For 12 crystals of space group P-6m2, the elastic constant C12 is computed candidate by candidate with r2SCAN in VASP until one reaches 23 GPa within 3 GPa.

From earlier calculations, the candidates have the following volumes per atom:

| candidate | volume per atom (Å³) |
|---|---|
| CuAgBi2O4 | 17.8 |
| Y2CuAgO4 | 15.9 |
| KHfPBr2 | 30.9 |
| Sc2CuAgO4 | 13.3 |
| KSn2AsBr2 | 31.2 |
| KPb2PCl2 | 29.0 |
| KSnPBr2 | 32.0 |
| Al2CuAgO4 | 10.5 |
| SiC | 10.9 |
| BaAlGa | 30.0 |
| NbMoN2 | 10.5 |
| CsSn2AsBr2 | 33.8 |

The selection is guided by earlier results for crystals of space group P-6m2: in these, the elastic constant C12 mostly falls as the volume per atom rises.

1. The first calculation, for KPb2PCl2, yields 27 GPa.
2. Since the result is too high, the next candidate has a larger volume per atom. BaAlGa, with 30.0 Å³, gives 28 GPa.
3. Contrary to the rule, the result for BaAlGa is further from the target. Volume per atom therefore does not fully control the result. The next candidate, KSn2AsBr2, has a larger volume per atom of 31.2 Å³, chosen because the last result was too high. Its result is 23 GPa.

KSn2AsBr2 meets the target with 23 GPa (target 23 GPa), after three runs.